At which biaxial strain in the (001) plane does AlGa3P4 (P-43m) have a strain normal to the plane of -1.116 %, to within 0.200 %? Calculations with PBE in GPAW are used to answer this. For now, the runs are limited to the settings -2.4, -1.2, +1.2 and +2.4 %.

At -1.2 %, the first result is 1.080 %. The value so far is too high. Because a crystal that is stretched in a plane usually gets thinner across it, the next run uses +2.4 %, which gives -2.244 %. A straight line through the last two runs reaches the target at about +1.2 %. The nearest available setting is +1.2 %, which gives -1.118 %. This lies within the tolerance, so the search ends here.